## Selecting a crystal by maximum zone-centre phonon frequency without LO shift from crystals of the CsCl type that contain iron

This search looks for a crystal with a maximum zone-centre phonon frequency without LO shift of 253 cm⁻¹, within 6 cm⁻¹, among 12 crystals of the CsCl type that contain iron. Each candidate in turn gets a PET-OMat-S calculation in UPET.

The following table gives the mean atomic mass of the candidates, known before the search.

```
candidate,mean atomic mass (u)
ZnFe,60.61
FePd,81.13
FeRu,78.46
FeMo,75.90
FeRh,79.38
FeSi,41.97
FePt,125.46
FeCo,57.39
MnFe,55.39
AlFe,41.41
FeNi,57.27
VFe,53.39
```

Among crystals of the CsCl type that contain iron, a higher mean atomic mass mostly goes with a lower maximum zone-centre phonon frequency without LO shift, according to earlier results. The search uses this to choose among the candidates.

1. We start with AlFe, which gives 342 cm⁻¹.
2. This is too high, so the next candidate has a higher mean atomic mass: FeRu, at 78.46 u. It gives 201 cm⁻¹.
3. The last two results suggest, by a linear estimate, a mean atomic mass of about 64.80 u, so the next candidate is ZnFe (60.61 u). Its result is 251 cm⁻¹.

The search therefore ends with this crystal as the one sought.